# Target band gap for Ge (P4_32_12): search over biaxial strain in the (100) plane

At which biaxial strain in the (100) plane does the band gap of Ge (P4_32_12) come to 0.350 eV, within 0.010 eV? Calculations with PBEsol in SIESTA 5.4.2 are used to answer this. The crystal structures had been relaxed beforehand with HSE06. Runs can be performed at -1.5, 0, +1.5 and +3 %, and at no other setting.

Run 1 is made at 0 % and gives 0.454 eV.

Being too high, and with the direction not yet known from one run, the result calls for a second run at +1.5 %. This gives 0.347 eV.

The deviation from the target is within the tolerance. The search therefore ends.